The aim here is to find the strain along [11-20] under uniaxial stress that gives Sb2Te2Se (R3m) a minimum direct gap of 0.561 eV, within 0.003 eV. All runs use r2SCAN+D3(BJ), in VASP. The calculations cover only the settings -1, 0, +1 and +2 %.

The first setting is 0 %. It gives 0.555 eV. This is below the target. A second run, at +1 %, is needed to find the direction. It gives 0.526 eV. Moving this way made the value worse. So -1 %, on the other side, is tried next. It gives 0.562 eV. This is within the tolerance. The search ends here. Interpolation between the runs puts the exact value of 0.561 eV at about -0.86 %.

The table below lists all runs in the order in which they were made.

| strain (%) | minimum direct gap (eV) |
|---|---|
| 0 | 0.555 |
| 1 | 0.526 |
| -1 | 0.562 |